This report covers a search among 9 crystals that contain silicon for a band gap of 2.537 eV within 0.200 eV. Each candidate is calculated separately with HSE06@PBE in GPAW. Structures used here come from an earlier relaxation with r2SCAN. For guidance, the mean atomic mass of each candidate is known and tabulated here.

\begin{tabular}{lrr}
\hline
candidate & structure & mean atomic mass (u) \\
\hline
SiSn & C2/m & 73.40 \\
Ag3SiP7 & P2\_1/m & 51.68 \\
SiGe7 & Cm & 67.06 \\
Si3N4 & P6\_3/m & 20.04 \\
Zn3SiGe2C3S3 & P31c & 41.81 \\
SiO2 & P4\_12\_12 & 20.03 \\
SiGe2 & I4\_1/amd & 57.78 \\
Zr2SiSnO8 & I-4m2 & 38.10 \\
ZrSi3Ge2N8 & Pm & 30.91 \\
\hline
\end{tabular}

Guiding rule, from earlier results for crystals that contain silicon: the mean atomic mass and the band gap mostly move in opposite directions, so a higher mean atomic mass points to a smaller band gap.

The first candidate is SiSn. Its band gap comes out as 0.830 eV.

Below target. The next candidate, SiGe2, has a lower mean atomic mass of 57.78 u and returns 1.016 eV.

Too low. Moving to a lower mean atomic mass, Zn3SiGe2C3S3 (41.81 u) is calculated and yields 2.514 eV.

This crystal meets the target, and no further candidates need to be checked.